This search covers 11 crystals of two elements and looks for a band gap of 4.8 eV within 0.2 eV, using TASK as implemented in VASP 6.6.1 for one candidate after another. Before these calculations, all structures had been relaxed with HSE06. For every candidate we already know the mean atomic mass. It is listed below.

```
candidate	structure	mean atomic mass (u)
HgTe	P3_221	164.1
TiO2	I4_1/amd	26.6
Sn3N4	P6_3/m	58.9
SiN2	Pa-3	18.7
CdTe	wurtzite	120.0
MgS	wurtzite	28.2
Al2Ru	Fddd	51.7
TlCl	rock salt	119.9
CdTe	zinc blende	120.0
MgTe	NiAs type	76.0
ZnTe	P6_422	96.5
```

Among crystals of two elements, a higher mean atomic mass mostly goes with a smaller band gap, according to earlier results. This tells us where to look first.

Our first calculation is for HgTe: 1.4 eV. That is too low, so next we take a crystal with a lower mean atomic mass: MgTe, whose mean atomic mass is 76.0 u. It gives 2.6 eV. Since we fell short, we look for a lower mean atomic mass. TiO2, at 26.6 u, gives 3.1 eV. Too low. The next candidate is SiN2, with a lower mean atomic mass of 18.7 u, and it gives 6.4 eV. End of search, four runs in total. To reach 4.8 eV, the crystal would need a mean atomic mass between 18.7 u and 26.6 u, as both the results and the search rule indicate. None of the remaining untried candidates lies there. The closest value we obtained was 6.4 eV, for SiN2.